## Finding a crystal with a given effective electron mass among crystals of three elements

Among 11 crystals of three elements, the task is to identify a crystal whose effective electron mass equals 1.28 mₑ within 0.04 mₑ. Each candidate in turn is calculated with PBE in VASP. All structures entering these calculations had previously been relaxed with PBEsol.

Earlier calculations provide the band gap of each candidate, and the table below summarises them.

```
candidate	structure	band gap (eV)
CdSnO3	C2/m	0.84
Na2BeO2	I4/mmm	2.47
Al5B3N8	Pm	3.86
ScInN2	P-3m1	0.71
AlInO3	R3	2.68
ScAlO3	R3	4.45
Al2InN3	Cmc2_1	2.31
Si3CO8	Cmmm	2.07
VAg3O4	C2/c	0.86
SrCaO2	Pnma	3.23
Na2Si2O5	I4_1/a	4.10
```

For crystals of three elements, it is known from earlier results that the band gap and the effective electron mass mostly rise together: those with a larger band gap tend to have a larger effective electron mass. This served as a guide in choosing. As a starting point, ScAlO3 is calculated, giving an effective electron mass of 3.44 mₑ. This is too high, so a crystal with a smaller band gap is tried next: VAg3O4, whose band gap is 0.86 eV. It gives 1.29 mₑ. With this result the search is complete: this crystal is the one that was looked for, and it took two runs to find it.